# Tuning the density of Si7Ge4Sn3 (Cm) by biaxial strain in the (010) plane

The aim is to find the biaxial strain in the (010) plane that brings the density of Si7Ge4Sn3 (Cm) to 3.977 g/cm³, to within 0.010 g/cm³. Calculations use PET-OMat-S in UPET. Any run has to use one of 0, +1.2, +2.4 and +3.6 %.

A first run at 0 % returns 4.119 g/cm³. The value so far is too high. Since stretching a crystal usually lowers its density, the next run uses +1.2 %, which gives 4.046 g/cm³.

A straight line through the last two runs reaches the target at about +2.3 %. The nearest available setting is +2.4 %, which gives 3.972 g/cm³. Since this falls within the tolerance, no further run is needed.